The target is a transverse strain of −0.356 % for MoP (WC type), with a tolerance of 0.040 %. The setting varied is the strain along [1-100] under uniaxial stress. Each run uses PBEsol in GPAW. Calculations are available only at -1.5, -0.75, +0.75 and +1.5 %.

At −1.5 %, the first run gives 0.382 %.

A result that is too high calls for a change of setting. The change is chosen because a crystal that is stretched in one direction usually shrinks across it. +0.75 % is taken next. It yields −0.184 %.

By a straight line through the last two results, the target lies at about +1.43 %. Of the available settings, +1.5 % is nearest. It yields −0.364 %.

The result matches the target of −0.356 % within the tolerance. No further run is needed.